The biaxial strain in the (001) plane is adjusted until the in-plane stress of SrFeNO2 (P4/mmm) lies within 0.50 GPa of -5.65 GPa. Each run uses PBE as implemented in VASP. The calculations are available only at the following settings: -2, -1, +1 and +2 %.

The first run, at +2 %, gives 4.86 GPa. The value obtained so far was too high. It is known that more stretching needs more tensile stress. The next run therefore used +1 %, on the side this points to. It gave 2.58 GPa. Drawing a straight line through the last two points places the target near -2.6 %. At -2 %, the nearest setting, the result is -5.83 GPa. This value is within the tolerance. The search ends after three runs.